**The formation energy of crystals that contain silver: a screening study**

Which of 9 crystals that contain silver has a formation energy of −1.05 eV/atom, within 0.04 eV/atom? We calculate the formation energy with LDA in SIESTA, one candidate at a time.

The table below gives the mean nearest-neighbour distance for each candidate, taken from earlier calculations.

\begin{tabular}{lrr}
\hline
candidate & structure & mean nearest-neighbour distance (Å) \\
\hline
NiCuAgSn & F-43m & 2.65 \\
In2AgBiSe2 & I-4m2 & 2.66 \\
ScAgSeS & Cc & 2.45 \\
Nb2AgRu3 & R-3m & 2.68 \\
AgPt2IrMo4 & Pmm2 & 2.71 \\
AlCuAg & P3m1 & 2.57 \\
Zn2AlAgSe2S2 & Fmm2 & 2.34 \\
CdCuAgGeTe4 & I-4 & 2.60 \\
InAg5PO6 & P312 & 1.97 \\
\hline
\end{tabular}

Among crystals that contain silver, a larger mean nearest-neighbour distance has mostly gone with a higher formation energy in earlier results. This guides which candidate to try next. First, In2AgBiSe2 is calculated, with a result of −0.16 eV/atom. The result is too high. Going to a smaller mean nearest-neighbour distance leads us to Zn2AlAgSe2S2 (mean nearest-neighbour distance 2.34 Å), with a result of −0.70 eV/atom. The value is too high. InAg5PO6, whose mean nearest-neighbour distance is smaller at 1.97 Å, comes next and gives −1.03 eV/atom. This matches the target of −1.05 eV/atom within the tolerance, so this crystal is the one we were looking for, found after three runs.